Which of 8 crystals that contain cadmium has a band gap of 0.57 eV, give or take 0.07 eV? To answer this, we calculate the band gap of one candidate after another, using r2SCAN in VASP 6.6.1. The crystal structures used here had been relaxed beforehand with PBEsol.

Below you find the mean atomic mass of each candidate, taken as known before the search starts.

| candidate | structure | mean atomic mass (u) |
|---|---|---|
| CdSnO3 | Pnma | 55.8 |
| Cs2HfCdBr6 | P-3m1 | 103.6 |
| CdHg2SnTe4 | P4/mmm | 142.8 |
| Li4CdAu2Sn | R3m | 81.6 |
| Na2CdSnTe4 | I-42m | 98.4 |
| Zn3Cd3SeS5 | P3m1 | 64.4 |
| YCd2BiBr2O4 | Pm | 74.7 |
| Cd2PF | R-3m | 68.7 |

Since earlier results for crystals that contain cadmium show that those with a higher mean atomic mass mostly have a smaller band gap, we let the mean atomic mass guide our choice.

The first candidate is CdHg2SnTe4, and the calculation gives 0.00 eV.

The result lies below the target. Following the rule of thumb, we pick a crystal whose mean atomic mass is lower, namely Cs2HfCdBr6 (103.6 u), and obtain 0.00 eV.

Too low. A crystal with a lower mean atomic mass should bring us closer, so we try Na2CdSnTe4 with 98.4 u, which gives 0.54 eV.

This is the crystal we wanted, found after three runs.